Films that contain palladium: search for a set maximum atomic spin moment

Among 15 films that contain palladium, a crystal with a maximum atomic spin moment of 3.90 μB, within 0.10 μB, was sought. Candidates were calculated one after another with PBEsol in VASP. Earlier calculations had already given the density of states near the Fermi level of every candidate. These values were as follows.

| candidate | crystal structure | film | DOS within 0.2 eV of the Fermi level (states/eV per atom) |
|---|---|---|---|
| Co6Pd(100) | C2/m | 11.7 Å | 1.184 |
| Co3PdPt2O6(010) | C2/m | 4.2 Å | 0.898 |
| Ni3Pd(110) | Pmmm | 8.3 Å | 1.744 |
| Ni5Pd(100) | C2/m | 3.8 Å | 1.780 |
| Co3Ag2Pd(11-20) | – | 8 Å, Pd at the surface | 1.121 |
| CoNi2Pd(001) | – | 9 Å, Co at the surface | 1.544 |
| Mn2Ni3Pd3(111) | – | 8 Å, Pd at the surface | 1.122 |
| FeCoPd(110) | I4mm | 9.7 Å | 1.068 |
| Fe3NiPd(001) | – | 13 Å, Pd at the surface | 0.802 |
| Co4Ni2Pd3(001) | – | 12 Å, Ni at the surface | 1.401 |
| FeNi2Pd(100) | I4/mmm | 5.4 Å | 1.132 |
| Mn2NiPd(110) | P4/mmm | 4.1 Å | 0.610 |
| Co3Pd2(110) | I4/mmm | 7.4 Å | 1.075 |
| CoNiPdPt(110) | P4mm | 7.5 Å | 1.322 |
| VPd3(100) | I4/mmm | 5.7 Å | 1.101 |

In earlier results for films that contain palladium, those with a higher density of states near the Fermi level had mostly shown a smaller maximum atomic spin moment. The candidates were selected on this basis. The search started with Ni3Pd(110), for which the result was 0.75 μB. A result that low called for a lower density of states near the Fermi level. The next candidate, Fe3NiPd(001), with a density of states near the Fermi level of 0.802 states/eV per atom, gave 2.80 μB. The result fell short of the target, and Mn2NiPd(110), whose density of states near the Fermi level was 0.610 states/eV per atom, was chosen for its lower density of states near the Fermi level. It gave 3.83 μB. The result matched the target of 3.90 μB within the tolerance, so this crystal was the one sought.